**Finding the strain along [001] under uniaxial stress that gives ZnCd5SeS5 (P2) the density we want**

Which strain along [001] under uniaxial stress gives ZnCd5SeS5 (P2) a density of 4.948 g/cm³, to within 0.007 g/cm³? We find out by calculating with Stillinger-Weber in LAMMPS. The settings we can actually compute are -3, -1.5, 0, +1.5 and +3 %, and that is the full list.

We begin with 0 %, which gives 4.913 g/cm³. Right now we are too low. Here the physics helps: stretching a crystal usually lowers its density. That points us to -3 %, which gives 4.983 g/cm³. Fitting a straight line to the last two results, we land at roughly -1.5 %. The closest setting is -1.5 %, and there we get 4.948 g/cm³. Close enough: the result sits within the tolerance, so the search ends here.